Tuning the density of NaTaN2 (R-3m) through the biaxial strain in the (11-20) plane

This study searches for the biaxial strain in the (11-20) plane that brings the density of NaTaN2 (R-3m) to 8.245 g/cm³, to within 0.020 g/cm³, using PET-OMAD-S calculations in UPET 0.3.1. Runs can be performed at -2.4, -1.6, -0.8 and 0 %, and at no settings in between.

The first run, at 0 %, gives 8.128 g/cm³.

At this point the result is too low. It is known that stretching a crystal usually lowers its density. This points the search toward −1.6 %, where the value is 8.349 g/cm³.

According to a straight line through the previous two runs, the target lies at about −0.85 %. At −0.8 %, the setting closest to this, the calculation gives 8.240 g/cm³.

Since this falls within the tolerance, the search is finished.